### A search over the strain along [001] under uniaxial stress for a desired minimum direct gap in Zn3HgTeS3 (Cm)

Calculations with HSE06+D3(BJ)-ATM in the unnamed plane-wave code are used to find the strain along [001] under uniaxial stress at which the minimum direct gap of Zn3HgTeS3 (Cm) matches 0.988 eV, with a tolerance of 0.008 eV. The calculations were performed on crystal structures that had first been relaxed with PBEsol. Runs were possible at -1.5, -0.75, 0, +0.75 and +1.5 % only, and the discussion below is confined to these settings.

The first calculation, at +0.75 %, gives 0.912 eV. The result is too low. Since one run alone does not indicate the direction in which to proceed, a further calculation follows at +1.5 %, which yields 0.877 eV. A straight line through the last two results reaches the target at about -0.88 %. The nearest available setting is -0.75 %, which gives 0.989 eV. The result agrees with the target of 0.988 eV to within the tolerance, so no further runs are required.